Among 8 crystals of space group P-43m, the question is which has a shear modulus of 12 GPa, within 1 GPa. To answer it, candidates are calculated in turn with PBE+D3(BJ) in CP2K 2026.2.

For each candidate, the formation energy is already known from previous calculations:

\begin{tabular}{lr}
\hline
candidate & formation energy (eV/atom) \\
\hline
Al4Sb3As & -0.1449 \\
GePb4C3 & 1.2992 \\
Cd4Te3Se & -0.3941 \\
Zn4Te3Se & -0.4418 \\
GeSn4C3 & 0.8480 \\
Cd4TeSe3 & -0.4893 \\
Ga4As3P & -0.3436 \\
In4SbP3 & -0.1004 \\
\hline
\end{tabular}

Within crystals of space group P-43m, the shear modulus has mostly been higher where the formation energy is higher, according to earlier results. This rule, limited to crystals of space group P-43m, steers the choice of candidates.

First calculated is GeSn4C3, and the result is 59 GPa. Because this is too high, we try Cd4TeSe3, which has a lower formation energy (-0.4893 eV/atom), and obtain 13 GPa. That is within the tolerance of the target, and this crystal is the one we wanted.